Finding the right pressure for a chosen lattice parameter c in HfSnSe4 (P-4m2)

We set out to find which pressure gives HfSnSe4 (P-4m2) a lattice parameter c of 7.1654 Å, within 0.0070 Å, by calculating with PBE in CP2K 2026.2. Any answer has to come from a short list, since runs are available at 0, 0.5, 1, 1.5 and 2 GPa and nowhere in between.

A first calculation at 0 GPa comes out at 7.2759 Å. So far the value is too high. Since pressure usually shortens the lattice parameters, the next setting to try is 0.5 GPa, which gives 7.2351 Å. If the last two results are joined by a straight line, the target lies at about 1.35 GPa. The nearest setting available, 1.5 GPa, gives 7.1625 Å. The result is within the tolerance, so the search finishes after three runs.